We want the density of PdIrGe (P4/nmm) to be 13.277 g/cm³, within 0.010 g/cm³, and vary the biaxial strain in the (100) plane to get there. The calculations use PET-OMAD-S in UPET. The calculations are limited to -1, 0, +1 and +2 %, and no other settings are possible.

We start at 0 % and obtain 13.366 g/cm³. So far the result is too high. From physics we know that stretching a crystal usually lowers its density. Following that, the next run is at +1 %, which gives 13.275 g/cm³. That is close enough to the target 13.277 g/cm³, and the search ends after two runs.